# Finding a crystal with a given volume per atom among crystals of space group P4mm

We have 12 crystals of space group P4mm and want the one with a volume per atom of 14.11 Å³, allowing 0.70 Å³. The volume per atom is calculated with PBE in VASP for one candidate at a time.

The following table gives the known mean atomic mass for each candidate.

| candidate | mean atomic mass (u) |
|---|---|
| MgPtS3 | 63.11 |
| PbB3Sb | 72.28 |
| Sc3B2N | 28.42 |
| SrTe | 107.61 |
| LaNbO | 82.61 |
| Na3ScTlP3 | 51.40 |
| GeSbTe3 | 115.44 |
| DyGe3P | 82.27 |
| LiGaI2 | 82.62 |
| Sc3ZrF2 | 44.01 |
| Ca3TlRh | 85.50 |
| PdGe3 | 81.08 |

Among crystals of space group P4mm, earlier results show the volume per atom mostly rising with the mean atomic mass: a higher mean atomic mass usually means a larger volume per atom. This guides the search.

Starting with SrTe, we get a volume per atom of 34.16 Å³. The value is too high, so we choose Na3ScTlP3, which has a lower mean atomic mass of 51.40 u. The calculation gives 29.84 Å³. The result is above the target. We therefore pick a crystal with a lower mean atomic mass, Sc3B2N (28.42 u), and get 13.96 Å³. That is close enough to the target of 14.11 Å³, so the search ends with this crystal after three runs.